Which of 10 crystals of space group P3m1 has a Fermi velocity of 4.60 ×10⁵ m/s, to within 0.20 ×10⁵ m/s? The Fermi velocity is calculated with r2SCAN in VASP, one candidate at a time. Before these calculations, each structure was relaxed using PBEsol.

Each candidate's mean atomic mass is known beforehand. The values are as follows.

| candidate | mean atomic mass (u) |
|---|---|
| In2AsN | 79.6 |
| NbVN2 | 43.0 |
| Cd2SbCl | 95.5 |
| Hg2SbI | 162.5 |
| ZrWC | 95.7 |
| InAuPdSn | 134.2 |
| Hg2AsI | 150.8 |
| Hg2BiI | 184.3 |
| AgAuPdSn | 132.5 |
| InAgSO | 67.7 |

For crystals of space group P3m1, earlier results link a higher mean atomic mass with a higher Fermi velocity in most cases. That trend steers the choice of candidate.

1. First candidate: InAuPdSn. It gives 8.42 ×10⁵ m/s.
2. Above the target, so the search moves to a lower mean atomic mass. InAgSO, with 67.7 u, gives 3.07 ×10⁵ m/s.
3. A straight line through the two latest results meets the target at a mean atomic mass of about 86.7 u. In2AsN (79.6 u) is the nearest still untried, and it gives 3.87 ×10⁵ m/s.
4. Linear estimate from the last two results: a mean atomic mass of about 90.5 u. The closest remaining candidate is Cd2SbCl, at 95.5 u. It gives 5.98 ×10⁵ m/s.

Nothing suitable turned up in four runs. The guiding rule, applied to the results to date, places the mean atomic mass between 79.6 u and 95.5 u. No untested candidate lies in that interval. The closest value was that of In2AsN, at 3.87 ×10⁵ m/s.